### Biaxial strain in the (001) plane needed for a given band gap in GaP (zinc blende)

For GaP (zinc blende), the biaxial strain in the (001) plane is sought at which the band gap comes to 1.555 eV (within 0.030 eV). The runs use revPBE in Elk. Relaxation of the structures was done first, with PBE. Only the settings 0, +1.2, +2.4 and +3.6 % are available for runs.

First run: +2.4 %, giving 1.300 eV. The value is below the target, but one run cannot show the direction. At 0 % the result is 1.660 eV. The last two runs give a linear estimate of about +0.7 %. At +1.2 %, the nearest available setting, the result is 1.489 eV. Neither 0 % nor +1.2 %, which are neighbours, gives a result within the tolerance of the target, although 1.555 eV lies between their results. The best is +1.2 % at 1.489 eV. Interpolating linearly gives about +0.7 % for the target.